### HfB2 (P6/mmm): finding the strain along [0001] under uniaxial stress that gives a chosen volume per atom

For HfB2 (P6/mmm), the volume per atom depends on the strain along [0001] under uniaxial stress. Runs with r2SCAN in GPAW are used to find where it equals 10.093 Å³, within 0.020 Å³. The settings open to calculation are -3, -1.5, 0, +1.5 and +3 %.

A first calculation at 0 % gives 9.913 Å³. The current value is too low. Since stretching a crystal usually gives it more volume, the setting should move accordingly. The next run uses +1.5 %. Its value is 10.008 Å³. The last two runs define a straight line. It meets the target at roughly +2.8 %, so the next run is at +3 %. The value is 10.106 Å³. This value is close enough to the target of 10.093 Å³. No further run is needed.